**The density of states near the Fermi level of films that contain silicon: selecting a candidate with a desired value**

To find a crystal with a density of states near the Fermi level of 0.277 states/eV per atom, within 0.030 states/eV per atom, among 11 films that contain silicon, the candidates are calculated successively with PBEsol in Quantum ESPRESSO. The mean nearest-neighbour distance of each candidate is known from earlier calculations and is listed below.

| candidate | crystal structure | film | mean nearest-neighbour distance (Å) |
|---|---|---|---|
| Pd2Si(10-10) | P-62m | 11.2 Å | 2.4107 |
| ZrTiSi2(010) | Pmc2_1 | 15.4 Å | 2.5120 |
| LaRu3SiSb(11-20) | P-6m2 | 11.5 Å | 2.5832 |
| Zr2Si(101) | I4/mcm | 10.3 Å | 2.7129 |
| NiPtSiGe(110) | P4mm | 7.0 Å | 2.4135 |
| LaSi(001) | – | 12 Å, La at the surface | 2.7555 |
| SiP2(001) | Pa-3 | 11.4 Å | 2.2193 |
| HgRu2Si(110) | P4/mmm | 6.2 Å | 2.5324 |
| HfTiSi2(010) | P2_1/m | 5.5 Å | 2.4785 |
| CoNiSi2(110) | P4/mmm | 11.8 Å | 2.3441 |
| ZrSi(010) | Cmcm | 9.9 Å | 2.6393 |

Earlier results for films that contain silicon show that those with a larger mean nearest-neighbour distance mostly have a higher density of states near the Fermi level, and this guides the choice of candidates.

1. NiPtSiGe(110) is calculated first and gives 0.326 states/eV per atom.
2. The result lies above the target. A candidate with a smaller mean nearest-neighbour distance is therefore selected, namely Pd2Si(10-10), at 2.4107 Å, and its calculation yields 0.269 states/eV per atom.

The result matches the target of 0.277 states/eV per atom, so this crystal is the one sought.